We search 9 crystals of space group Pm-3n for one with a density of 6.494 g/cm³ within 0.200 g/cm³, calculating the density with PBE in the unnamed plane-wave code for one candidate at a time.

For every candidate, the mean atomic mass is already known and appears in the following table.

```
candidate	mean atomic mass (u)
BN	12
Zr	91
ScSi3	32
AlN	20
Na	23
W	184
Ge	73
GaN	42
Br	80
```

The choice follows a trend from earlier results for crystals of space group Pm-3n: those with a higher mean atomic mass mostly show a higher density.

The search begins with ScSi3, which yields 3.300 g/cm³. To bring the value up, we select Ge, whose mean atomic mass of 73 u is higher, and obtain 6.051 g/cm³. The last two results place the target at a mean atomic mass of about 80 u on a straight line. Nearest among the remaining crystals is Br (80 u), which gave 5.007 g/cm³. With Br, the result moves the wrong way, against the rule of thumb. This means mean atomic mass does not account for everything, and we go on with the search. Since the result is too low, the next candidate has a higher mean atomic mass. For Zr (91 u), we obtain 6.560 g/cm³. This crystal meets the requirement, and no further candidates need checking.